The target is a volume per atom of 9.93 Å³ for InBN2 (P-4m2), within 0.01 Å³. To find the strain along [001] under uniaxial stress that gives it, runs with PBEsol in Quantum ESPRESSO 7.5 were made. Runs are restricted to -1.5, 0, +1.5 and +3 %, and no intermediate settings can be computed.

The first run, at 0 %, gives 9.87 Å³. Because stretching a crystal usually gives it more volume, a value that is too low calls for a move toward +1.5 %. The run there gives 9.93 Å³. That is close enough to 9.93 Å³, so the search stops after two runs.